### Finding the pressure that gives RhIrO4 (Cmmm) the right density

At what pressure does RhIrO4 (Cmmm) arrive at a density of 9.546 g/cm³, give or take 0.030 g/cm³? The search below answers this with PET-OMAD-S calculations in UPET. Because runs can only be performed at 0, 4, 8, 12 and 16 GPa, the question comes down to choosing among these settings.

A first calculation at 12 GPa yields 9.969 g/cm³. So far the result is too high. Physics offers a guide here: pressure raises the density. Following that hint, the next run uses 4 GPa and yields 9.703 g/cm³. A straight line through the last two runs reaches the target at about -0.7 GPa. The nearest available setting is 0 GPa, which gives 9.560 g/cm³. That falls inside the tolerance, which brings the search to a close.

Gathered in one place, the runs look like this, listed from first to last.

```
pressure (GPa)	density (g/cm³)
12	9.969
4	9.703
0	9.560
```